**Tuning the band gap of BN (P6_3/mmc) by biaxial strain in the (0001) plane**

The question is which biaxial strain in the (0001) plane brings the band gap of BN (P6_3/mmc) to 3.51 eV, within 0.02 eV. It is answered by LDA calculations carried out with Elk 10.4.9. Before the calculations, the structures were relaxed using rVV10. Runs are available at -2.4, -1.2, 0, +1.2 and +2.4 % and at no intermediate or further settings.

The run at 0 % is the first and gives 3.41 eV.
Because the value is too low and one point does not give the direction, the next run is at -2.4 %. The result is 3.60 eV.
A linear estimate from the last two results gives about -1.3 %. The closest setting that can be used is -1.2 %, and it gives 3.50 eV.
This is within the tolerance, so the search ends after three runs.